### Which of the crystals that contain gallium reaches a given effective electron mass

The question here is which of 13 crystals that contain gallium reaches an effective electron mass of 0.297 mₑ, within 0.010 mₑ. Candidates are calculated one after the other with PBE, using CP2K. Listed below is the minimum direct gap for each candidate, known from calculations carried out earlier.

| candidate | structure | minimum direct gap (eV) |
|---|---|---|
| YGa2InO6 | P-3m1 | 1.9 |
| Sr2GaSbO6 | Fm-3m | 0.3 |
| ScAlGa2Se6 | R3 | 0.6 |
| GaInP2 | R3m | 0.5 |
| AlGaO3 | Pmn2_1 | 2.3 |
| AlGa2BN4 | Pm | 2.8 |
| Ga2CS | R3m | 1.1 |
| GaB2Sb2As | Imm2 | 1.3 |
| Sc3GaO6 | R3 | 4.3 |
| ScGaN2 | Cm | 2.8 |
| ScAl2GaO6 | R3 | 4.5 |
| GaBiO3 | R-3c | 2.3 |
| Y4AlGa3N8 | P-4 | 2.0 |

Earlier results for crystals that contain gallium show that those with a larger minimum direct gap mostly have a larger effective electron mass. This guides the choice of candidates. The search begins with GaInP2, which gives 0.055 mₑ. That is below the target. The next candidate therefore has a larger minimum direct gap: GaB2Sb2As, at 1.3 eV, which gives 0.301 mₑ. This crystal fits the search, and no further candidates are needed.